Out of 14 crystals of space group R3, the goal is one with a band gap of 6.74 eV, within 0.20 eV. Candidates are calculated one after another with G0W0@PBEsol in VASP 6.6.1. Before these calculations, the structures had been relaxed with a different method, PBE. The mean atomic mass of each candidate, known in advance, is listed here.

```
candidate   mean atomic mass (u)
Li2ZrWO6                    38.5
Li2TiWO6                    34.2
Sc3InO6                     34.6
GaIn2BiO6                   60.4
Li2ZrTeO6                   32.9
Mg2SiGeO6                   24.5
NaLiTaNbS6                  49.6
Li2HfWO6                    47.2
Mg2HfSiO6                   35.1
NaTiAgWO6                   45.9
Zn2SiSnO6                   37.4
Ti2AlCuO6                   28.2
Li2TaNbS6                   48.0
Mg2ZrGeO6                   30.8
```

Among crystals of space group R3, a higher mean atomic mass has mostly gone together with a smaller band gap in earlier results, and we can use that to pick candidates.

For NaTiAgWO6, the first one tried, the band gap is 3.39 eV.

That is too low, so the next candidate should have a lower mean atomic mass: Ti2AlCuO6, with 28.2 u. It gives 1.93 eV.

So Ti2AlCuO6 didn't follow the trend. Its result is further off, and the mean atomic mass is evidently not all that counts. We are below the target, so I chose Mg2SiGeO6, which has a lower mean atomic mass (24.5 u). The calculation gives 6.88 eV.

So this crystal is the one, found after three runs.